Dependence of the band gap of WSnO5 (Pmn2_1) on pressure

For WSnO5 (Pmn2_1), the pressure yielding a band gap of 1.051 eV to within 0.006 eV is sought. r2SCAN calculations with VASP are used for this purpose. Runs could be performed at 0, 3, 6 and 9 GPa only.

An initial run at 9 GPa yields 1.017 eV. The value from the first run at an extreme setting was found to be too low, which left settings on one side only. 6 GPa was taken next and gave 1.048 eV. The target of 1.051 eV is thus met within the tolerance, and no further runs were required.